# Tuning the volume per atom of HfTaSe4 (P-3m1) through the biaxial strain in the (0001) plane

For HfTaSe4 (P-3m1), the biaxial strain in the (0001) plane is varied until the volume per atom reaches 23.89 Å³ within 0.03 Å³, with each run calculated by r2SCAN+D3(BJ) in VASP. The choice is limited to 0, +0.5, +1 and +1.5 %, because runs were possible only at these settings.

At 0 %, the first calculation gives 23.52 Å³. Up to this point the value was too low. It is known that stretching a crystal usually gives it more volume, so the search moved to +1 % and obtained 23.89 Å³. The result lies close enough to 23.89 Å³ to count as a match, and the search stopped here.